## Searching among crystals that contain zinc for a target formation energy

Which of 11 crystals that contain zinc has a formation energy of -0.677 eV/atom, within 0.030 eV/atom? The formation energy is calculated for one candidate at a time, with PET-OMat-S+D3(BJ) in UPET 0.3.1. The candidates and their known mean atomic mass are as follows.

```
candidate,structure,mean atomic mass (u)
Zn2BrCl3,P3m1,53
Zn4Te2SeS,Pm,78
CsZnSb,P-6m2,107
MgZn2CdS4,P3m1,49
Mg3Zn3Te5S,P3m1,78
ZnCd3Te2Se2,P3m1,102
MgZn3Cd2Se6,P31m,77
Sc2Zn2S5,P-3m1,42
ZnSiN2,R3m,30
ZnHgCl4,P-4m2,68
Zn2CdTe2Se,P3m1,96
```

Among crystals that contain zinc, a higher mean atomic mass has mostly been found together with a higher formation energy in earlier results. The search makes use of this.

The first candidate is Zn2BrCl3, and its formation energy comes out as -1.264 eV/atom. The value is below the target, which points to a higher mean atomic mass. Accordingly, Zn2CdTe2Se (mean atomic mass 96 u) is calculated and gives -0.413 eV/atom. Since the value lies above the target, MgZn3Cd2Se6 follows, with its lower mean atomic mass of 77 u. It yields -0.694 eV/atom. With this value the target of -0.677 eV/atom is met within the tolerance, and this crystal is taken as the one sought.